Picking a crystal by its elastic constant C12 from crystals of space group P-43m

In this exercise I search 13 crystals of space group P-43m for an elastic constant C12 of 90.0 GPa, within 4.0 GPa, calculating one candidate at a time with MACE-MPA-0 in MACE.

Earlier calculations give the mean nearest-neighbour distance for each candidate, as listed here.

```
candidate  mean nearest-neighbour distance (Å)
Zr3TiSe8                                2.6091
Na3TaS4                                 2.4878
Si3Sn5                                  2.6460
In4Sb3As                                2.7714
Nb2Cd3Sb4                               2.7721
GaIn3Sb4                                2.7635
Sn5C3                                   2.3285
Ga3In5Ni4                               2.6066
Ga3In5Ir4                               2.6859
GaB3P4                                  2.0376
MgSc4P4O                                2.2018
Ta4GeC3                                 2.1614
Rb4SeS4                                 2.8209
```

To pick candidates, I rely on what earlier results show for crystals of space group P-43m: those with a larger mean nearest-neighbour distance mostly have a lower elastic constant C12. The first candidate is Zr3TiSe8, and its elastic constant C12 comes out as 56.3 GPa. This is too low, so I take a crystal with a smaller mean nearest-neighbour distance next: Sn5C3, whose mean nearest-neighbour distance is 2.3285 Å. It gives 89.9 GPa. With this result I have found the crystal I was looking for.